### Searching sheets that contain chromium for a target maximum atomic spin moment

Out of 11 sheets that contain chromium, we look for one with a maximum atomic spin moment of 4.1 μB, within 0.1 μB, and compute the maximum atomic spin moment one candidate at a time with PBE in SIESTA. The table below collects the mean nearest-neighbour distance of each candidate, as earlier calculations give it.

```
candidate   mean nearest-neighbour distance (Å)
Cr3CoS4Br4                               2.3823
CrFeO4                                   1.9018
CrCoS2Br2                                2.3536
Nb2CrS6                                  2.4065
CrCo3S4Br4                               2.3290
NbCrS4                                   2.4078
CrSeS                                    2.4026
CrClO                                    2.1032
CrI2                                     2.7740
VCrCl6                                   2.3667
CrFeBr6                                  2.5352
```

Here the mean nearest-neighbour distance helps us. For sheets that contain chromium, earlier results show that a larger mean nearest-neighbour distance mostly means a larger maximum atomic spin moment, so we pick candidates accordingly.

1. First up is CrFeBr6. It comes out at 3.8 μB.
2. Too low. We move to a larger mean nearest-neighbour distance and take CrI2, whose mean nearest-neighbour distance is 2.7740 Å. It gives 4.1 μB.

Here we find it: this is the crystal we are after.